YSc2InN4 (I4/mmm): the thickness of a film with (100) faces that gives a band gap of 1.197 eV within 0.010 eV is sought. Each run uses PBEsol in VASP 6.6.1. Runs are possible only at 4.6, 7, 9.3 and 11.6 Å.

Run 1: 7 Å, result 0.967 eV.

Result too low, direction unknown. At 9.3 Å: 0.914 eV.

The result moved away from the target, so 4.6 Å, on the other side, is next: 1.193 eV.

That meets the target of 1.197 eV within tolerance. Search closed after three runs.

Below is each run from this entry, listed in the order it was made.

```
thickness (Å)  band gap (eV)
7                      0.967
9.3                    0.914
4.6                    1.193
```